Finding the pressure that gives HfCdB2O6 (R-3) its desired minimum direct gap

The aim here is to find the pressure at which HfCdB2O6 (R-3) attains a minimum direct gap of 4.801 eV, to within 0.020 eV. The answer comes from calculations with AM05, run in VASP 6.6.1. The geometries were not optimised in these calculations but taken from an earlier relaxation with PBEsol. Calculations are available only at the following settings: 0, 1.5, 3, 4.5 and 6 GPa.

Starting at 0 GPa gives a value of 4.543 eV. Since the first run already used an extreme setting and its result came out too low, there was no choice about the direction of the next step. That step was 1.5 GPa, with a result of 4.634 eV. A straight line through the previous two results meets the target at approximately 4.3 GPa. Running at the nearest available setting, 4.5 GPa, gives 4.800 eV. The result falls within the tolerance, which concludes the search.